Using PBE in VASP, I searched for the biaxial strain in the (100) plane that brings the density of Sr3Ru2O7 (I4/mmm) to 6.10 g/cm³, within 0.01 g/cm³. The settings are limited to -2.25, -1.5, -0.75 and 0 %, so any run has to use one of them.

At 0 %, the first run gave 5.93 g/cm³. At this point the result was too low. It is known that stretching a crystal usually lowers its density, and that told me which side to search on. The next setting was -1.5 %, with a result of 6.06 g/cm³. Drawing a straight line through the last two results, I expected the target near -1.96 %. The closest setting I could use was -2.25 %, which gave 6.12 g/cm³. This search ended without a match. -2.25 % and -1.5 % are next to each other among the available settings, and their results enclose 6.10 g/cm³, yet both fall outside the tolerance. I record -2.25 % as the closest, with 6.12 g/cm³. Interpolating linearly between them puts the target at about -2.00 %.